At what biaxial strain in the (001) plane does the minimum direct gap of Sr2SiCN4 (C2/m) come to 1.566 eV, within 0.010 eV? To answer this, we carried out PBEsol calculations with SIESTA. The setting can take only the values -2.4, -1.6, -0.8 and 0 %, and no other values were available for the calculations.

The first run, at 0 %, gives 1.649 eV. Because the first run was made at an extreme setting and its value came out too high, the search can move in one direction only. With −1.6 %, the result is 1.470 eV.

Fitting a straight line to the last two points gives an estimate of about −0.74 %. The next run is at the nearest available setting, −0.8 %, and gives 1.562 eV. This value is close enough to the target of 1.566 eV, and no further runs are needed.